Runs with PBEsol in GPAW are used to find the pressure at which CrFe4SiB2 (I4/mcm) reaches a density of 7.149 g/cm³. A deviation of up to 0.020 g/cm³ is accepted. Calculations can be done for 0, 2.5, 5 and 10 GPa and for no other setting.

A run at 0 GPa comes first. It gives 7.066 g/cm³. So far the result is too low. Since pressure raises the density, the next run uses 2.5 GPa. The result is 7.144 g/cm³. This is within the tolerance of the target, 7.149 g/cm³. The search ends here, after two runs.